Screening crystals that contain antimony by band gap

Which of 12 crystals that contain antimony has a band gap of 0.202 eV, within 0.050 eV? We calculate the band gap for one candidate at a time, with r2SCAN+D3(BJ) in GPAW 26.7.0. We take the structures as relaxed with PBEsol. For all candidates the mean atomic mass is known in advance. Here it is:

```
candidate   structure  mean atomic mass (u)
Ga2SbAs         P-4m2                 84.03
In3SbAs2        I-4m2                102.68
In4SbAsP2        Pmm2                 89.74
NaCaSb         P4/nmm                 61.61
AlGa3Sb2P2       Pmm2                 67.70
Al3SbAs2        I-4m2                 58.76
Ga2BSbAs2       I-4m2                 70.31
Ga6Sb2AsP3         P1                 69.14
Ga3SbAs2        I-4m2                 80.13
Na6BiSb         P-6m2                 58.59
Ga6Sb2As3P         P1                 76.47
NaZnSb         P4/nmm                 70.04
```

The choice follows a trend from earlier results for crystals that contain antimony: a higher mean atomic mass mostly comes with a smaller band gap.

Candidate one is Ga2SbAs. The calculation gives 0.323 eV.

Too high. In4SbAsP2 has a higher mean atomic mass, 89.74 u. Its result is 0.178 eV.

This is within the tolerance of the target, and the search stops after two runs.